The biaxial strain in the (010) plane required for a set volume per atom in FeCo2NiB4 (Pm)

Which biaxial strain in the (010) plane gives FeCo2NiB4 (Pm) a volume per atom of 7.483 Å³, to within 0.010 Å³? Calculations with LDA in Quantum ESPRESSO 7.5 are used to find out. Consider only -2, -1, 0, +1 and +2 %, since runs at any other setting are not possible here.

Start with +2 %. The result is 7.553 Å³. The current result is too high. It is known that stretching a crystal usually gives it more volume. The search therefore moves to 0 %, which gives 7.407 Å³. Drawing a straight line through the last two results puts the target near +1.0 %. The closest setting available is +1 %. It gives 7.483 Å³. Since this agrees with the target 7.483 Å³ within the tolerance, the search stops here.